In this section I try to find which of 12 crystals of space group C2 that contain oxygen has a longitudinal speed of sound of 3.2 km/s to within 0.2 km/s, calculating the longitudinal speed of sound of one candidate after another with PBEsol in VASP 6.6.1.

Earlier calculations provide the volume per atom of all the candidates, and these values are collected in the following table.

| candidate | volume per atom (Å³) |
|---|---|
| Si2CO6 | 10.4 |
| MgZn3Si4O12 | 11.0 |
| Zr2HfO6 | 24.8 |
| CsRb3O4 | 22.7 |
| Sn2CO6 | 11.8 |
| SiGeSn2O8 | 15.8 |
| In3Cu5O4 | 16.1 |
| Si2GeSnO8 | 15.4 |
| Li2Ga2TeO3 | 17.1 |
| AlB2BiO6 | 14.1 |
| NaLi3Al4O8 | 11.1 |
| GeC3O8 | 8.9 |

Among crystals of space group C2 that contain oxygen, previous results suggest that when the volume per atom is larger, the longitudinal speed of sound is mostly lower, so this relation was used to select candidates. The first candidate is MgZn3Si4O12, whose longitudinal speed of sound comes out as 6.5 km/s. The value is above the target, so the search moves to a candidate with a larger volume per atom. This is Li2Ga2TeO3, whose volume per atom is 17.1 Å³, and it gives 4.2 km/s. This is too high, so the next candidate should have a larger volume per atom: CsRb3O4, with a volume per atom of 22.7 Å³, which gives 3.1 km/s. This value is sufficiently close to the target, so this crystal is the one the search was aiming for.